To find which of 11 crystals that contain arsenic has a shortest interatomic distance of 2.623 Å within 0.020 Å, I calculated the shortest interatomic distance for one candidate at a time with PBE in the unnamed code. For each candidate the mean atomic mass is already available:

| candidate | mean atomic mass (u) |
|---|---|
| TaAs (CsCl type) | 128 |
| AsN (CsCl type) | 44 |
| AlAs (zinc blende) | 51 |
| BAs (rock salt) | 43 |
| GaAs (zinc blende) | 72 |
| NbAs (I4_1md) | 84 |
| CdGeAs2 (chalcopyrite) | 84 |
| Be3As2 (P-3m1) | 35 |
| InAs (zinc blende) | 95 |
| LaAs (rock salt) | 107 |
| TaAs (I4_1md) | 128 |

For crystals that contain arsenic, previous results suggest that the mean atomic mass and the shortest interatomic distance tend to rise together. So a candidate with a higher mean atomic mass is likely to have a larger shortest interatomic distance as well. The calculation for GaAs, the first candidate, gives 2.488 Å. That is too low, so the next candidate should have a higher mean atomic mass: InAs, with 95 u. It gives 2.679 Å. Too high. A lower mean atomic mass should help, so NbAs is next, with a mean atomic mass of 84 u, and it gives 2.631 Å. So this crystal is the one, found after three runs.